Let us ask at what pressure the lattice parameter b of Zr2SiC (Pmmn) equals 5.110 Å, allowing a tolerance of 0.003 Å. The answer comes from calculations with r2SCAN, made in VASP 6.6.1. We are restricted to the settings 0, 1.5, 3 and 4.5 GPa, since these are the only ones for which calculations can be run.

Starting at 3 GPa, we find 5.128 Å. It helps here to recall that pressure usually shortens the lattice parameters. The value obtained so far is too high, so the next run uses 4.5 GPa, on the side this indicates, and yields 5.109 Å. The target of 5.110 Å is thus met within the tolerance, and the search ends. An interpolation between the runs places the exact value of 5.110 Å at about 4.42 GPa.